Search among crystals that contain indium for a target transverse speed of sound

Sought is a crystal among 12 crystals that contain indium whose transverse speed of sound is 3.29 km/s (within 0.09 km/s). Candidates are calculated one after the other with PBEsol, using VASP.

Known values of mean atomic mass for all candidates are given in the following table.

\begin{tabular}{lr}
\hline
candidate & mean atomic mass (u) \\
\hline
Al2GaInO6 (P-3m1) & 33 \\
Al2Ga3InN6 (P-4m2) & 38 \\
AlIn2SbAs2 (Imm2) & 88 \\
Ga4InAs2P3 (Cm) & 64 \\
ScIn2Cu3O6 (P-3m1) & 47 \\
AlIn3Sb3As (R3m) & 101 \\
In2O3 (R-3c) & 56 \\
Ga4InP5 (I-4) & 55 \\
Al3In (Cmmm) & 49 \\
Ga2In3As3P2 (R3m) & 77 \\
Mg2GaIn3O8 (R-3m) & 42 \\
ZnIn2O4 (spinel) & 51 \\
\hline
\end{tabular}

The candidates were chosen with the help of a trend seen in earlier results for crystals that contain indium: where the mean atomic mass is higher, the transverse speed of sound is mostly lower.

For Al2GaInO6, the first candidate, a transverse speed of sound of 4.18 km/s is calculated. The result is above the target. In2O3, whose mean atomic mass is higher (56 u), is calculated next, and 2.96 km/s is obtained. Too low a value is found, so the search moves to a lower mean atomic mass. For Al3In, with 49 u, 1.98 km/s is obtained. With Al3In, the result moved away from the target instead of toward it. The mean atomic mass is evidently not all that counts, and further candidates are tried. Since the value is too low, a lower mean atomic mass is looked for. Al2Ga3InN6 (38 u) is chosen and gives 4.18 km/s. The linear estimate from the last two results is a mean atomic mass of about 42 u. The remaining candidate nearest to that is Mg2GaIn3O8, at 42 u, and it gave 3.31 km/s. Since the result lies within the tolerance of the target, the search among the crystals is ended here, after five runs.